Calculations with MACE-MPA-0 in MACE 0.3.16 are used to determine the biaxial strain in the (10-10) plane at which the volume per atom of PtIr (R-3m) equals 15.31 Å³, within a tolerance of 0.05 Å³. The setup permits calculations at -1.5, 0, +1.5 and +3 %, and no other values can be chosen.

The run at +1.5 % serves as a starting point and gives 15.17 Å³. Because the current value is too low and stretching a crystal usually gives it more volume, the setting is moved accordingly. The run at +3 % gives 15.43 Å³. Since +1.5 % and +3 % are neighbouring settings whose results bracket the target of 15.31 Å³, and neither result is within the tolerance, no available setting satisfies the condition. The nearest result is 15.43 Å³, obtained with +3 %. By linear interpolation the target corresponds to about +2.3 %.